This study seeks the biaxial strain in the (001) plane that brings the Fermi velocity of VWC2 (Pmm2) to 3.056 ×10⁵ m/s, within 0.020 ×10⁵ m/s, by means of r2SCAN calculations with VASP 6.6.1. The available runs are restricted to settings of -4.5, -3, -1.5 and 0 %.

An initial calculation at 0 % yields 2.995 ×10⁵ m/s. A result that is too low at the outermost setting leaves only one direction open. The subsequent run therefore used -3 %, for which the value was 3.228 ×10⁵ m/s. As the target falls between the values at -3 % and 0 %, the next calculation is performed at -1.5 %, returning 3.067 ×10⁵ m/s. With this result inside the tolerance, the search is complete after three runs in total.